### Pressure as a control parameter for the maximum zone-centre phonon frequency without LO shift of GaAlAs2 (R3m)

At which pressure does the maximum zone-centre phonon frequency without LO shift of GaAlAs2 (R3m) come to 367.7 cm⁻¹, within 0.6 cm⁻¹? This is determined from LDA calculations carried out in CP2K 2026.2. Calculations can be carried out only at 0, 0.5, 1, 1.5 and 2 GPa.

Starting at 0 GPa, the calculation returns 366.3 cm⁻¹. The search began at an extreme of the available settings. The value obtained there was too low, which leaves only settings on one side. Of these, 1 GPa is taken next and gives 372.0 cm⁻¹. The target lies between the results at 0 GPa and 1 GPa, so the next run is at 0.5 GPa, between the two. It gives 369.2 cm⁻¹. The search ends without a suitable setting. Although 367.7 cm⁻¹ lies between the results for the adjacent settings 0 GPa and 0.5 GPa, both fall outside the tolerance. The nearer result is that for 0 GPa, 366.3 cm⁻¹, and a straight line between the two reaches the target at about 0.24 GPa.